For W4Te3Se5 (P3m1), the biaxial strain in the (0001) plane is sought at which the mean nearest-neighbour distance equals 2.5649 Å to within 0.0009 Å. The mean nearest-neighbour distance is calculated with LDA using GPAW. Calculations could be carried out only at the following settings: -1, 0, +1 and +2 %.

At 0 %, the result was 2.5586 Å. Since the value so far is too low and stretching a crystal usually moves its atoms apart, the search continued with +1 %. This run gave 2.5644 Å. This result falls within the accepted tolerance around the target of 2.5649 Å. No further setting was tested.